At which pressure does the lattice parameter b of YScGaN3 (Imm2) come to 4.6377 Å, within 0.0040 Å? This is answered by PBEsol calculations carried out in VASP 6.6.1. Only 0, 2.5, 5, 7.5 and 10 GPa are supported as settings for new runs.

Starting at 0 GPa, the result is 4.6626 Å. It is known that pressure usually shortens the lattice parameters. With the current value too high, 2.5 GPa was therefore chosen next, and 4.6402 Å was obtained. This is within the tolerance, and the search ends.